The task is to identify which of 8 crystals of space group P4/mmm has a bulk modulus of 97.51 GPa, within 3.00 GPa. The bulk modulus is calculated with rev-vdW-DF2 in VASP 6.6.1, one candidate at a time. The table below lists the mean nearest-neighbour distance of the candidates, taken from earlier calculations.

| candidate | mean nearest-neighbour distance (Å) |
|---|---|
| Ge2TeSe | 2.9132 |
| AlAuS2 | 2.5581 |
| Sn2TeSe | 3.1053 |
| ScHfN2 | 2.2462 |
| Cd2TeSe | 2.9463 |
| CdFeO2 | 2.0704 |
| Pb2TeSe | 3.1782 |
| Ge2SeS | 2.7675 |

Since earlier results for crystals of space group P4/mmm show a lower bulk modulus mostly where the mean nearest-neighbour distance is larger, the candidates are chosen with this in view.

The search begins with Cd2TeSe, which gives 56.66 GPa. Since the result is too low, the search moves to a smaller mean nearest-neighbour distance. The candidate Ge2SeS, whose mean nearest-neighbour distance is 2.7675 Å, gives 62.69 GPa. This is too low, so a crystal with a smaller mean nearest-neighbour distance is taken next. The choice is AlAuS2, with a mean nearest-neighbour distance of 2.5581 Å, and it gives 98.64 GPa. This crystal therefore meets the target of 97.51 GPa, and the search concludes after three runs.